The pressure that gives CuSbF4 (Cmmm) a chosen lattice parameter a

The target is a lattice parameter a of 6.809 Å for CuSbF4 (Cmmm), with a tolerance of 0.010 Å. The setting varied is the pressure. Each run uses PBEsol in VASP. Only the settings 0, 2, 4, 6 and 8 GPa were available for the runs.

Run one is at 0 GPa, with a result of 6.941 Å. The value obtained so far is too high. Since pressure usually shortens the lattice parameters, the search moves to 2 GPa. This run gives 6.879 Å. A linear estimate from the last two points puts the target near 4.3 GPa. We run at 4 GPa, the closest setting available. The result is 6.811 Å. The result falls within the tolerance. In total, the search took three runs.

The following table repeats each run from the text above in sequence.

```
pressure (GPa)  a (Å)
0               6.941
2               6.879
4               6.811
```